Finding the thickness of a film with (110) faces that gives InSb (zinc blende) the wanted electron affinity

We searched for the thickness of a film with (110) faces that brings the electron affinity of InSb (zinc blende) to 3.879 eV within 0.020 eV, calculating each setting with PBEsol in GPAW 26.7.0. The available runs are restricted to 4.6, 9.2, 13.8 and 18.4 Å, and intermediate settings were not computed.

A first calculation at 18.4 Å yields 4.173 eV.

With the first run at an extreme setting giving too high a value, there was only one way to go, and 13.8 Å was run next, giving 4.035 eV.

That step went the right way but not far enough, so we moved further to 9.2 Å, which gives 3.883 eV.

The result falls within the tolerance, so no further runs are needed. In total the search took three runs.